Looking among crystals that contain lead for one with a given volume per atom

The question is which of 11 crystals that contain lead has a volume per atom of 13.3 Å³, within 0.7 Å³. The volume per atom is calculated for one candidate at a time with PBEsol in VASP 6.6.1. The table below gives the mean atomic mass of each candidate, which is already available.

```
candidate,structure,mean atomic mass (u)
Sr3PbSe4,Pm-3m,98
Si2PbN4,P2_1/m,46
CuPb2TeO6,I4/m,70
EuPb3,P4/mmm,193
GePb3C2,P3m1,120
Sn3Pb3Te2SeS3,Cm,117
RbPb2I5,I4/mcm,142
BaSrZrPbO6,P4_2/mmc,62
Cd4PbS5,I4/mmm,82
LaTaPb2O6,C2/m,83
Cd2GePbAs4,I-4,101
```

The choice of candidates is guided by earlier results for crystals that contain lead, in which a higher mean atomic mass has mostly gone together with a larger volume per atom.

Cd4PbS5 was calculated first and gives a volume per atom of 21.0 Å³.

As the result lies above the target, the search continues with Si2PbN4, where the mean atomic mass is lower at 46 u, and obtains 13.0 Å³.

That matches the target of 13.3 Å³, and the search ends after two runs.